The aim is to determine the biaxial strain in the (001) plane at which the in-plane stress of NaInO (P4/mmm) reaches 1.030 GPa to within 0.100 GPa. The question is addressed through calculations with PBE in SIESTA. Runs were possible at -1.5, -0.75, +0.75 and +1.5 % only, and the discussion below is confined to these settings.

As a starting point, the calculation at -0.75 % gives -0.620 GPa. At +1.5 %, the calculation gives 1.099 GPa. This setting was selected because the preceding value was too low and because more stretching needs more tensile stress. As this value is within the tolerance of the target, the search is concluded, having required two runs in total. Interpolation between the calculated points indicates that exactly 1.030 GPa would correspond to a setting of about +1.410 %.